Which of 9 crystals that contain copper has a Young's modulus of 244 GPa, to within 3 GPa? To answer this, the Young's modulus is calculated with vdW-DF-cx in SIESTA 5.4.2 for one candidate at a time. The candidates, together with their formation energies from earlier calculations, are listed below.

| candidate | structure | formation energy (eV/atom) |
|---|---|---|
| Cu2ZnSnS4 | I-42m | -0.59 |
| TiZnCu2S4 | I-42m | -0.91 |
| Al3CuP2Se2 | P-4m2 | -0.58 |
| CuIr | WC type | 0.15 |
| LiLuCu2 | Heusler | -0.03 |
| Zn2NiCu | Pmmm | -0.21 |
| LuTlCu2 | Heusler | -0.15 |
| Ba2CuO2F | R-3m | -2.54 |
| Al3CuP2Te2 | P-4m2 | -0.39 |

The choice is guided by a trend in earlier results for crystals that contain copper: those with a higher formation energy mostly show a higher Young's modulus.

1. LiLuCu2 is calculated first and gives 38 GPa.
2. To raise the result, the search moves to a higher formation energy, selecting CuIr (0.15 eV/atom). The value obtained is 244 GPa.

The result matches the target of 244 GPa, so this crystal is the one sought.